At which thickness of a film with (100) faces does the work function of VO2 (P4_2/mnm) reach 5.88 eV, to within 0.02 eV? Calculations with LDA in GPAW 26.7.0 are used to find out. Calculations can be run only at the following settings: 4.5, 6.8, 9.1 and 11.3 Å.

At 4.5 Å, the starting point, the result is 5.53 eV.

With the first run already at an end of the range and its value too low, there was just one direction left to go. Moving that way to 6.8 Å gave 5.80 eV.

Moving in the same direction, since the last step did not go far enough, we try 11.3 Å and obtain 5.94 eV.

Between 6.8 Å and 11.3 Å the value passes through the target. A run at 9.1 Å, within that range, gives 5.89 eV.

This is within the tolerance of the target, and the search is complete.

The following table summarises each run in turn, in the order in which the calculations were done.

| thickness (Å) | work function (eV) |
|---|---|
| 4.5 | 5.53 |
| 6.8 | 5.80 |
| 11.3 | 5.94 |
| 9.1 | 5.89 |